One candidate at a time, calculations with r2SCAN in the unnamed code determine the effective hole mass until one of 12 crystals of space group I-42m gives 1.33 mₑ within 0.02 mₑ. Each candidate already has a calculated band gap from earlier work, listed here:

\begin{tabular}{lr}
\hline
candidate & band gap (eV) \\
\hline
Al4GeSb2Se & 1.11 \\
Ta3NbGa4O16 & 2.55 \\
Al4SbAsP2 & 1.25 \\
Mg2AlCuTe4 & 1.94 \\
BeAl2SiAs4 & 1.51 \\
In4SbAsP2 & 0.33 \\
Cu2HgSiS4 & 0.70 \\
Zn2AlCuTe4 & 1.64 \\
Al2CuAgTe4 & 1.01 \\
Ga4SbAsP2 & 0.99 \\
NaZn2AlTe4 & 1.72 \\
BeAl2SiP4 & 1.63 \\
\hline
\end{tabular}

The search relies on a trend from earlier results for crystals of space group I-42m: where the band gap is larger, the effective hole mass is mostly larger as well. The first result, for Mg2AlCuTe4, is 0.56 mₑ. Since the value lies below the target, the search picks Ta3NbGa4O16, whose band gap of 2.55 eV is larger. It gives 1.34 mₑ. With this match, the search concludes after two runs.